**Screening crystals of space group P3m1 that contain phosphorus for density**

The target is a density of 3.00 g/cm³, within 0.10 g/cm³, among 14 crystals of space group P3m1 that contain phosphorus. Each candidate is calculated in turn with PET-OMAD-S, using UPET 0.3.1.

The table lists the candidates with their known mean atomic masses.

| candidate | mean atomic mass (u) |
|---|---|
| Ga2InSbP2 | 73.0 |
| Al2InAsP2 | 50.9 |
| Al3InP4 | 40.0 |
| GaInSbP | 84.3 |
| GaInAsP3 | 58.7 |
| Ga6AsP5 | 54.0 |
| AlGa2SbP2 | 58.4 |
| TaWMoP3 | 92.3 |
| ZnPbAsP | 94.6 |
| K10Au2AsP3 | 59.5 |
| Al5InPN5 | 29.2 |
| B2SbP | 43.6 |
| AlGa7P8 | 47.7 |
| GaInAsP | 72.6 |

Earlier results for crystals of space group P3m1 that contain phosphorus show that those with a higher mean atomic mass mostly have a higher density. This guides the choice among the candidates.

Ga2InSbP2 comes first. Its density is 4.99 g/cm³.

With the result too high, Al2InAsP2 is chosen for its lower mean atomic mass of 50.9 u. It returns 3.71 g/cm³.

From a linear estimate the target lies near a mean atomic mass of 38.6 u. Among the candidates left, Al3InP4 at 40.0 u is closest. It returns 3.07 g/cm³.

This crystal matches the target of 3.00 g/cm³ and is the one that was looked for. The search ends after three runs.